# Search over share of Fe replaced by Au for a set work function in FeS (sheet)

At what share of Fe replaced by Au does the work function of FeS (sheet) reach 4.681 eV, within 0.020 eV? Calculations with LDA in Quantum ESPRESSO 7.5 answer this. No setting other than 0, 5.56, 12.5 and 25 % is open for a run.

First run: 5.061 eV at 0 %. The first run sat at the edge of the available settings. It came out too high. Settings on only one side are left to try. The run with 5.56 % gives 4.967 eV. By a straight line through the last two results, the target lies at about 22.5 %. 25 % is the nearest setting that can be used. It gives 4.689 eV. The result meets the target within the tolerance. No further runs are needed.